Target: a mean nearest-neighbour distance of 2.10 Å (within 0.02 Å) among 11 crystals that contain carbon. Candidates are calculated one at a time with LDA using GPAW 26.7.0.

Known values of mean atomic mass for all candidates:

| candidate | mean atomic mass (u) |
|---|---|
| ZrTaC2 (R-3m) | 74.0 |
| Si4Ge3Pb2C3 (P3m1) | 65.1 |
| Hf4BC3 (Pm-3m) | 95.1 |
| Ta2NbC3 (P-3m1) | 81.8 |
| CaAl2C2 (P-3m1) | 23.6 |
| Ge3C (P6_3mc) | 57.5 |
| Hf2PC (R-3m) | 100.0 |
| SiC (R-3m) | 20.0 |
| WMoC (P3m1) | 97.3 |
| Ge2PbC (P3m1) | 91.1 |
| CaCO3 (R-3c) | 20.0 |

In earlier results for crystals that contain carbon, those whose mean atomic mass is higher mostly have a larger mean nearest-neighbour distance. The selection follows this rule, restricted to crystals that contain carbon.

The search begins with Ta2NbC3, whose mean nearest-neighbour distance comes out at 2.20 Å.

The next candidate, ZrTaC2, has a lower mean atomic mass of 74.0 u and gives 2.24 Å.

Contrary to the rule of thumb, ZrTaC2 moves the result away from the target, which shows that the mean atomic mass is not the only factor. The search continues. The next candidate, Ge3C, has a lower mean atomic mass of 57.5 u and gives 2.10 Å.

This crystal is the one sought, and the search ends after three runs.